Finding the pressure that gives ZnSnO2 (P4mm) the wanted lattice parameter c

The question here is at which pressure the lattice parameter c of ZnSnO2 (P4mm) reaches 12.985 Å, within 0.020 Å. We answer it with r2SCAN+D3(BJ) calculations in VASP 6.6.1. Runs can only be done at the following settings: 0, 0.5, 1 and 1.5 GPa.

We start at 0.5 GPa and get 13.090 Å. So far the result is too high. The physics helps here: pressure usually shortens the lattice parameters. Following that, we go to 1.5 GPa, which gives 12.909 Å. A straight line through the last two runs reaches the target at about 1.08 GPa. The nearest available setting is 1 GPa, which gives 12.980 Å. With that, the result is inside the tolerance and no further runs are needed.